### Choosing the biaxial strain in the (001) plane for a target in-plane stress in ZrTaCo4Si4 (Cmmm)

Our goal here: an in-plane stress of 6.54 GPa for ZrTaCo4Si4 (Cmmm), within 0.80 GPa, by choosing the right biaxial strain in the (001) plane. All runs are done with r2SCAN+SOC in the unnamed plane-wave code. You can pick from -1.6, -0.8, +0.8 and +1.6 %, and no other settings are possible for the runs.

The first setting is -0.8 %, which gives -3.89 GPa. It helps to remember that more stretching needs more tensile stress. Our value is too low, so +0.8 % is the next setting on the right side, and it gives 3.65 GPa. The linear estimate from the last two runs is about +1.41 %. At +1.6 %, the nearest available setting, we get 7.05 GPa. This is within the tolerance of the target, so the search stops here.